To find out at which pressure the elastic constant C11 of AuSn (NiAs type) equals 114 GPa to within 1 GPa, a series of PET-OMAD-S calculations was run in UPET 0.3.1. Only the settings 0, 0.5, 1, 1.5 and 2 GPa were available for the runs.

A first run was made at 0 GPa and gave 111 GPa. A value below the target was obtained in the first run, which used a setting at one end of the range. The search is therefore continued on the one remaining side, with 0.5 GPa. The result is 114 GPa. This value is sufficiently close to the target, and so no further runs were needed.